The target is an effective hole mass of 0.221 mₑ, within 0.030 mₑ, among 10 crystals that contain antimony. Calculations with PBE+D3(BJ) in Quantum ESPRESSO were done for one candidate at a time.

The band gap of each candidate is already known from earlier calculations and is listed in the table below.

```
candidate     structure  band gap (eV)
AlSb        zinc blende          1.217
Li2Be2SbAs        P-6m2          0.876
Sb2AsPO8             Pm          3.150
Al2SbAs             R3m          0.512
HgSbS3              P-1          0.773
Sb3AsO6            P2_1          2.928
BiSbTeSe2           R3m          0.343
BiSbTeSe2          R-3m          0.312
Mg2SbI              R3m          0.367
K2Be2SbAs         P-6m2          0.498
```

The choice of candidates was guided by earlier results for crystals that contain antimony, in which a larger band gap is mostly accompanied by a larger effective hole mass. The calculation for Li2Be2SbAs, the first candidate, gives 0.316 mₑ. The value is above the target, so the next candidate has a smaller band gap. This is Al2SbAs (0.512 eV), which gives 0.201 mₑ. This lies close enough to the target of 0.221 mₑ, so the search ended with this crystal after two runs.